Among 13 films with (001) faces, one is sought whose ionisation energy equals 5.393 eV within 0.100 eV. The candidates are calculated one after the other with PBE in VASP.

Earlier calculations give the following values of band gap for the candidates.

\begin{tabular}{lrrr}
\hline
candidate & crystal structure & film & band gap (eV) \\
\hline
MgO(001) & rock salt & 4.2 Å & 3.3 \\
Sc2InN3(001) & Immm & 19.4 Å & 0.5 \\
ZrHfO4(001) & P2\_1/c & 8.1 Å & 3.3 \\
LiAlO2(001) & P4\_12\_12 & 9.4 Å & 3.8 \\
SnTe(001) & rock salt & 12.8 Å & 0.5 \\
KClO4(001) & – & 7 Å, O at the surface & 5.4 \\
YTaO4(001) & P2\_1/c & 3.8 Å & 4.0 \\
SrO(001) & rock salt & 15.6 Å & 2.4 \\
BaSiN2(001) & Cmce & 11.5 Å & 1.9 \\
Ba2TiO4(001) & I4/mmm & 20.2 Å & 1.8 \\
Hf2S3O(001) & P2\_1 & 13.1 Å & 1.5 \\
Ba2HfO4(001) & I4/mmm & 20.3 Å & 2.7 \\
Lu2Sc2SeO5(001) & – & 12 Å, Se at the surface & 0.5 \\
\hline
\end{tabular}

Since earlier results for films with (001) faces show that a larger band gap mostly accompanies a higher ionisation energy, this relation serves as a guide in choosing among the candidates.

The search begins with Lu2Sc2SeO5(001). Its ionisation energy is calculated to be 4.910 eV. The value is too low. Taking Hf2S3O(001) next, whose band gap is 1.5 eV and thus larger, gives 5.371 eV. The search is thus complete: this crystal meets the requirement within the tolerance.